Among 11 crystals of space group P3m1, the one with a volume per atom of 13.75 Å³, within 0.70 Å³, is sought. The volume per atom is calculated for one candidate at a time with PBE in VASP.

The mean atomic mass of each candidate is already known and is listed in the following table.

| candidate | mean atomic mass (u) |
|---|---|
| HfNb3Al2C2 | 66.90 |
| ZrHfTiS6 | 56.66 |
| CuAgIrMo | 114.90 |
| GaIn5P6 | 69.14 |
| AlGa4AsN6 | 38.74 |
| Ge8Sn4Te8SeS3 | 93.83 |
| AgAsSe2 | 85.18 |
| Cu2AgRu | 84.01 |
| Fe6Si3Ge2Sn | 56.94 |
| TiNbVN3 | 38.96 |
| AlB5N6 | 13.76 |

Earlier results for crystals of space group P3m1 show that those with a higher mean atomic mass mostly have a larger volume per atom. This was used to guide the choice of candidates.

For HfNb3Al2C2, the first candidate, the volume per atom is calculated to be 15.09 Å³.

With the result above the target, Fe6Si3Ge2Sn is selected next for its lower mean atomic mass of 56.94 u. This yields 14.05 Å³.

As this value lies within the tolerance of the target, the search among the crystals was concluded with this candidate.